I wanted to find the biaxial strain in the (0001) plane at which Cd2SeS (P-6m2) has a minimum optical phonon frequency of 62.6 cm⁻¹ (tolerance 0.6 cm⁻¹), so I ran Quantum ESPRESSO 7.5 with PBEsol at several settings. I can't choose the setting freely. The runs can be done at -1.2, 0, +1.2 and +2.4 % and at no other values.

Starting at +2.4 %, I got a value of 51.4 cm⁻¹. The value from my first run was too low, and that run had used the last setting available in that direction. That left one side only, so I tried +1.2 % and got 55.6 cm⁻¹. A straight line through the last two runs reaches the target at about -0.8 %. The nearest setting I could use was -1.2 %, and it gave 62.9 cm⁻¹. Close enough to the target, so I stopped here.